The share of Pd replaced by Ni at which Ti2TaPd3Ge3 (Amm2) reaches a chosen volume per atom

Problem: find the share of Pd replaced by Ni for which the volume per atom of Ti2TaPd3Ge3 (Amm2) is 15.4 Å³, within 0.1 Å³. Method: calculations with PET-OMat-S, carried out in UPET. Only the settings 0, 33.3, 66.7 and 100 % are available for the runs, so the answer has to be one of these.

Starting at 66.7 %, we obtain 14.7 Å³. This is too low, and a single run does not show which way to go, so a second run is made at 100 %. It gives 14.1 Å³.

From a straight line through the two latest points, the target should be near 28 %. At 33.3 %, the nearest possible setting, we get 15.3 Å³. The search is therefore complete after three runs, with the result within the tolerance.